## Finding a target volume per atom among crystals that contain magnesium

The question was which of 12 crystals that contain magnesium had a volume per atom of 24.082 Å³, within 0.600 Å³. It was answered by PET-OMat-S calculations in UPET 0.3.1, one candidate after another. The mean atomic mass was available for all candidates before the search and is shown in the following table.

```
candidate	structure	mean atomic mass (u)
Mg2Zn2Te2SeS	Pm	68.20
MgZnSe2	Pmc2_1	61.91
Mg4SO3	Pm-3m	22.16
Y2MgGeS6	P-6m2	46.71
Mg3Sn2PbSe6	C2/m	82.61
Mg2In3Ag3	P-6m2	89.58
MgHfAs2	I-42d	88.16
MgHgTeSe	R3m	107.87
Mg3Zn5Se7S	Pm	61.54
Mg4CuO5	I4/mmm	24.08
MgCdC2S6	R-3	35.31
MgSb2	P2_1/m	89.27
```

Earlier results for crystals that contain magnesium showed that those with a higher mean atomic mass mostly had a larger volume per atom. This guided the choice of candidates. First, MgHfAs2 was calculated, giving 27.981 Å³. Being too high, this pointed to a crystal with a lower mean atomic mass. The choice was MgZnSe2, with 61.91 u, and it gave 25.302 Å³. A straight line through the last two results put the target at a mean atomic mass of about 49.96 u. Of the crystals left, Y2MgGeS6 came nearest (46.71 u), and it gave 23.876 Å³. With 23.876 Å³, Y2MgGeS6 came within the tolerance, and the search stopped after three runs.